This section asks which pressure gives CoRuSi4 (R-3m) a volume per atom of 12.74 Å³, within 0.06 Å³. Each run is an r2SCAN calculation in VASP. We can run calculations at 0, 5, 10, 15 and 20 GPa, and at no other settings.

At 0 GPa, the starting point, the result is 13.65 Å³.

So far the value is too high. Since pressure lowers the volume per atom, the next run moves to the side that this points to, with 5 GPa, and gives 13.32 Å³.

A straight line through the last two runs reaches the target at about 13.8 GPa. The nearest available setting is 15 GPa, which gives 12.77 Å³.

The result falls within the tolerance, which completes the search in three runs.